**Searching films that contain arsenic for a chosen ionisation energy**

Calculations with LDA in Quantum ESPRESSO search 14 films that contain arsenic for an ionisation energy of 5.136 eV, within 0.050 eV, one candidate at a time. Before these calculations, the crystal structures had been relaxed with PBEsol. Previous calculations fix the band gap of every candidate. The table below gathers these results.

| candidate | crystal structure | film | band gap (eV) |
|---|---|---|---|
| Al5SbAs4(11-20) | R3m | 8.2 Å | 0.872 |
| GaAs(10-10) | – | 10 Å, As at the surface | 0.877 |
| GaIn2As3(11-20) | P3m1 | 8.4 Å | 0.845 |
| AlGa4As4P(100) | I-4m2 | 8.0 Å | 0.935 |
| AlGa2As3(11-20) | – | 8 Å, As at the surface | 0.973 |
| In2AsP(110) | – | 9 Å, P at the surface | 0.792 |
| In2SbAs(110) | – | 9 Å, Sb at the surface | 0.502 |
| NaAsBrF5(001) | – | 8 Å, Br at the surface | 2.736 |
| AlBAsN(11-20) | R3m | 9.8 Å | 0.662 |
| InAs(110) | zinc blende | 12.9 Å | 0.449 |
| Al5As3P2(100) | I-4m2 | 4.0 Å | 1.875 |
| Ga3SbAs2(10-10) | – | 10 Å, Sb at the surface | 0.161 |
| Ga3As2P(10-10) | – | 10 Å, P at the surface | 1.000 |
| ZnGeAsP(11-20) | R3m | 7.8 Å | 0.353 |

The search draws on a trend among films that contain arsenic: in earlier results, those with a larger band gap mostly show a higher ionisation energy.

A calculation for In2SbAs(110), the first candidate, yields 4.614 eV.

The value lies below the target, and AlGa2As3(11-20), with a larger band gap of 0.973 eV, comes next. The calculation yields 5.308 eV.

A straight line through the last two results puts the target at a band gap of about 0.856 eV. Of the candidates left, GaIn2As3(11-20) comes nearest with 0.845 eV, and it gives 5.119 eV.

This meets the target of 5.136 eV, so this crystal is the one sought.